The goal is a density of 4.43 g/cm³, within 0.01 g/cm³, for MgGeAs2 (I-42d), and the setting we vary is the pressure. All runs use r2SCAN in the unnamed code. The calculations can only be carried out at 0, 1.5, 3 and 4.5 GPa, so the answer has to come from among these settings.

The first run, at 0 GPa, gives 4.15 g/cm³.

Our current value is too low. Physics points the way here: pressure raises the density. Following that, we moved to 3 GPa and obtained 4.35 g/cm³.

The linear estimate from the last two runs is about 4.2 GPa. The closest setting we can use is 4.5 GPa, which yields 4.44 g/cm³.

This meets the tolerance, and the search is finished.